Which pressure gives GaInN2 (P6_3mc) a band gap of 0.241 eV, within 0.008 eV? This is determined with PBEsol in VASP 6.6.1. No settings other than 0, 2, 4, 6 and 8 GPa are available for runs.

The search starts at 4 GPa, with a result of 0.287 eV. Too high, with no direction known from one run. A second run at 0 GPa yields 0.204 eV. A linear estimate through the last two results gives about 1.8 GPa. Nearest available is 2 GPa: 0.246 eV. That is close enough to the target, so the search stops here.

The runs, in the order in which they were carried out, are as follows.

```
pressure (GPa)  band gap (eV)
4                       0.287
0                       0.204
2                       0.246
```